**Which of the crystals that contain cobalt has the wanted elastic constant C33?**

We have 11 crystals that contain cobalt. We look for one with an elastic constant C33 of 237.41 GPa, within 10.00 GPa. Each candidate is calculated separately with HSE06, using the unnamed plane-wave code. From earlier calculations, each candidate has a known volume per atom. The table gives them.

```
candidate  structure  volume per atom (Å³)
Ta2Al3Co        R-3m                 14.48
CoGe2         I4/mcm                 13.44
In4CoPd       P4/mmm                 20.55
CoPtH6           R-3                  7.23
AlGa2Co2       P-3m1                 13.20
CoPtCl6          R-3                 21.42
In2Co         P4/mmm                 19.00
CoSn          P6/mmm                 16.34
TiCo2Si2      I4/mmm                 12.36
AlCo2Ge2       P-3m1                 13.01
Al3Co2         P-3m1                 13.16
```

Earlier results for crystals that contain cobalt show that those with a larger volume per atom mostly have a lower elastic constant C33. We use this to choose the next candidate.

1. First we calculate CoGe2. This gives 307.63 GPa.
2. This is too high. So we pick a crystal with a larger volume per atom: CoSn, with 16.34 Å³. It gives 312.32 GPa.
3. The value for CoSn went away from the target. The volume per atom is clearly not the only factor. The search continues. We are too high. A crystal with a larger volume per atom should help. In2Co has 19.00 Å³ and gives 243.50 GPa.

This crystal is the one we were looking for.